## Selection from crystals of two elements by Debye temperature

The task is to find, among 13 crystals of two elements, a crystal with a Debye temperature of 640.6 K, within 10.0 K. Candidates are calculated one at a time with PET-MAD-S 1.6 in UPET 0.3.1.

Known values of mean atomic mass for all candidates are given below.

```
candidate   structure  mean atomic mass (u)
ZrAg           P4/nmm                 99.55
AlMo3            Immm                 78.71
Zr5As4       P6_3/mcm                 83.98
Ge3N4           I-43d                 39.13
Ti3Ru            Cmcm                 61.17
Nb2Mo3           C2/m                 94.73
LiMg        CsCl type                 15.62
Zn2Ag3           R-3m                 90.87
NbSi2          P6_222                 49.69
NbC         rock salt                 52.46
RuP2             Pnnm                 54.34
Cu3Au      Cu3Au type                 96.90
GaP              R-3m                 50.35
```

Among crystals of two elements, those with a higher mean atomic mass have mostly had a lower Debye temperature in earlier results, and the search uses this as a guide.

For ZrAg, the first candidate, the Debye temperature comes out as 278.4 K. Too low. Moving to a lower mean atomic mass, the next candidate is Ge3N4 (39.13 u), with a result of 646.1 K. The search ends here, since this crystal meets the target within the tolerance.